This memo reports a search among 12 crystals of the CsCl type for one with an entropy at 298 K of 24.33 J/(K·mol of atoms), to within 1.00 J/(K·mol of atoms). Candidates are calculated one after another with PET-OMAD-S using UPET.

The table below lists the mean nearest-neighbour distance of each candidate, taken from earlier calculations.

```
candidate,mean nearest-neighbour distance (Å)
RbCl,3.3658
SrCd,3.4353
BaSr,4.1575
ZrZn,2.8504
CaTl,3.3133
NbW,2.7796
ScAl,2.8961
RuSi,2.5191
HfBe,2.6786
InNi,2.6859
TlHg,3.2539
LuPd,2.9404
```

Among crystals of the CsCl type, a larger mean nearest-neighbour distance has mostly gone with a higher entropy at 298 K in earlier results, and the search uses this as a guide.

First up is LuPd, at 49.09 J/(K·mol of atoms).

Next, RuSi, picked for its smaller mean nearest-neighbour distance of 2.5191 Å because the last value was too high. It returns 24.98 J/(K·mol of atoms).

The crystal meets the requirement, so no further candidates are checked. Total: two runs.